This entry records a search for the share of Br replaced by I at which CuBr (zinc blende) attains a lattice parameter a of 5.60 Å to within 0.02 Å, using PBEsol in VASP. For this question the available runs cover 0, 25, 50, 75 and 100 % only.

At 75 %, the starting point, the calculation yields 5.86 Å. The value is too high so far, and with a single data point the direction is not yet known. The second run, at 50 %, comes out at 5.77 Å. A straight line through the last two runs reaches the target at about 3 %. The nearest available setting is 0 %, which gives 5.59 Å. This result lies within the tolerance, and the search ends.

The runs described above are listed in the table below in the order in which they were made.

<table>
<tr><th>share replaced (%)</th><th>a (Å)</th></tr>
<tr><td>75</td><td>5.86</td></tr>
<tr><td>50</td><td>5.77</td></tr>
<tr><td>0</td><td>5.59</td></tr>
</table>